Search among films with (010) faces for a target electron affinity

Target: an electron affinity of 4.7 eV, within 0.1 eV. Candidates: 10 films with (010) faces. Each is calculated in turn with HSE06@PBE in GPAW. The crystal structures come from an earlier relaxation with r2SCAN. Earlier calculations give the band gap of each candidate:

```
candidate,crystal structure,film,band gap (eV)
ZnCdTe2(010),Cm,8.8 Å,2.29
AlIn2As3(010),Imm2,18.9 Å,1.33
Al4GaSb4As(010),Cm,6.5 Å,0.65
ZrHfO4(010),Pc,15.7 Å,5.65
Sr3As4(010),Fdd2,4.4 Å,1.66
AlGaAsP(010),Cm,5.9 Å,1.08
CaH2(010),Pnma,3.5 Å,4.86
ZnCdSeS(010),Pmc2_1,7.0 Å,2.66
Zn3SeS2(010),Imm2,5.8 Å,3.09
Ag2S(010),Cmcm,6.9 Å,2.98
```

For films with (010) faces, earlier results indicate that the electron affinity is mostly smaller where the band gap is larger. The search uses this to decide which candidate to try.

ZrHfO4(010) is calculated first. It gives 2.8 eV.

That is too low. So the next candidate has a smaller band gap: ZnCdSeS(010), with 2.66 eV. It gives 3.8 eV.

Below the target. A smaller band gap is needed, so AlGaAsP(010) comes next, with 1.08 eV. Its result is 4.7 eV.

This is the crystal searched for. The search ends.